## Finding the share of Sc replaced by Al that gives YSc5N6 (C2/m) the wanted formation energy

Using PBE in the unnamed plane-wave code, we look for the share of Sc replaced by Al at which YSc5N6 (C2/m) reaches a formation energy of -1.0990 eV/atom, allowing 0.0300 eV/atom either way. Only a fixed set of settings is available for runs, namely 0, 20, 60, 80 and 100 %.

Starting at 60 %, we get -1.3033 eV/atom. The value is too low, but one run does not show the direction. We try 80 % next and get -1.1866 eV/atom.

A straight line through the last two runs reaches the target at about 95 %. The nearest available setting is 100 %, which gives -1.1054 eV/atom. The target of -1.0990 eV/atom is met within the tolerance, and the search ends here.